I looked for the pressure at which the lattice parameter a of HfSiC2 (R3m) comes to 3.250 Å, within 0.003 Å, using PBE in VASP. We can only run the calculations at 0, 3, 6 and 9 GPa.

Starting at 0 GPa gives 3.310 Å. The value so far is too high. Since pressure usually shortens the lattice parameters, the next run was 3 GPa, which gave 3.288 Å.

From a straight line through the last two points, the target falls at about 8.2 GPa. At 9 GPa, the nearest setting, the result is 3.249 Å. The target is met at 9 GPa, with 3.249 Å, after three runs in total.